Searching films that contain strontium for a target surface energy

Which of 13 films that contain strontium has a surface energy of 0.256 J/m², within 0.040 J/m²? The surface energy is calculated with PBEsol in VASP 6.6.1 for one candidate at a time. The following table reports the mean nearest-neighbour distance of each candidate from earlier calculations.

| candidate | crystal structure | film | mean nearest-neighbour distance (Å) |
|---|---|---|---|
| SrCu2O3(100) | Cmmm | 7.8 Å | 1.9750 |
| SrPb(010) | Cmcm | 6.1 Å | 3.2909 |
| SrCaO2(11-20) | P-6m2 | 5.1 Å | 2.2376 |
| SrCaSi(001) | Pnma | 4.5 Å | 2.9443 |
| K5Sr2Bi3(100) | I4/mmm | 5.7 Å | 3.4456 |
| SrCd(110) | CsCl type | 16.9 Å | 3.3718 |
| BaSrHgAs2(11-20) | P3m1 | 6.9 Å | 2.8666 |
| BaSrHf2O6(100) | I-42m | 5.8 Å | 2.0913 |
| SrZrO3(100) | Pnma | 5.8 Å | 2.0789 |
| SrAl2Si2(10-11) | P-3m1 | 9.7 Å | 2.5967 |
| BaSrI2F2(010) | P2_1/m | 9.1 Å | 2.6668 |
| Sr2ZrHfO6(100) | I4/m | 11.5 Å | 2.1134 |
| Sr2AuC(001) | Cmcm | 12.5 Å | 2.6688 |

Among films that contain strontium, a larger mean nearest-neighbour distance mostly goes with a smaller value of surface energy, according to earlier results. The search makes use of this.

For SrCu2O3(100), the first candidate, the calculation gives 0.896 J/m². The result lies above the target. The search therefore moves to BaSrHgAs2(11-20), whose mean nearest-neighbour distance is larger at 2.8666 Å, and obtains 0.446 J/m². A straight line through the previous two results reaches the target at a mean nearest-neighbour distance of about 3.2431 Å. Calculating SrPb(010), the closest remaining candidate at 3.2909 Å, gives 0.364 J/m². To bring the value down, the next candidate is K5Sr2Bi3(100), with a larger mean nearest-neighbour distance of 3.4456 Å. Its result is 0.267 J/m². With this result the search for a crystal matching 0.256 J/m² is complete.